The biaxial strain in the (010) plane at which the mean nearest-neighbour distance of TiGeO4 (Cmmm) comes to 1.919 Å, within 0.001 Å, is sought. Calculations were performed with rigid-ion Morse in LAMMPS. No settings other than -0.5, 0, +0.5 and +1 % were considered in the calculations.

The first run, at 0 %, gives 1.907 Å.

The next run used +1 %, which gave 1.920 Å. This setting was chosen on the side indicated by physics, since stretching a crystal usually moves its atoms apart and the preceding value was too low. This meets the target: at +1 %, 1.920 Å is obtained. In total, two runs were made.